Which of 10 crystals that contain sulfur has a minimum direct gap of 1.203 eV, within 0.100 eV? This was determined by calculating the minimum direct gap of one candidate at a time in VASP with HSE06. Geometries were taken from a previous relaxation with PBEsol.

Values of mean atomic mass are known in advance for all candidates and are shown below.

| candidate | mean atomic mass (u) |
|---|---|
| Zn2CdS3 (Imm2) | 56.6 |
| CuAgGeS3 (Cm) | 56.7 |
| CdPb2SeS2 (P3m1) | 111.7 |
| Mg3HgSe2S2 (P3m1) | 61.9 |
| RuS2 (Pnnm) | 55.1 |
| NaHS (Pmc2_1) | 18.7 |
| Cd4Te2SeS (Cm) | 102.0 |
| Mg2SeS (P-4m2) | 39.9 |
| HfTiPb2S6 (Amm2) | 83.3 |
| LiAlS2 (R3m) | 24.5 |

Among crystals that contain sulfur, minimum direct gap mostly falls as mean atomic mass rises according to earlier results. This trend was used to pick the next candidate.

Starting with RuS2, a value of 2.192 eV is found. This is too high, so a crystal with a higher mean atomic mass is taken next: Mg3HgSe2S2, with a mean atomic mass of 61.9 u. It gives 2.198 eV. For Mg3HgSe2S2, the result went the wrong way despite its mean atomic mass. Other factors besides mean atomic mass clearly play a part, so further candidates are calculated. To bring the result down, HfTiPb2S6 was tried, having a higher mean atomic mass of 83.3 u. It gives 1.795 eV. To bring the result down, Cd4Te2SeS was tried, having a higher mean atomic mass of 102.0 u. It gives 1.381 eV. A linear estimate from the last two results places the target near a mean atomic mass of 110.0 u. The closest remaining candidate is CdPb2SeS2, at 111.7 u, which gives 1.155 eV. The target is met by CdPb2SeS2, which gives 1.155 eV. In total, five runs were needed.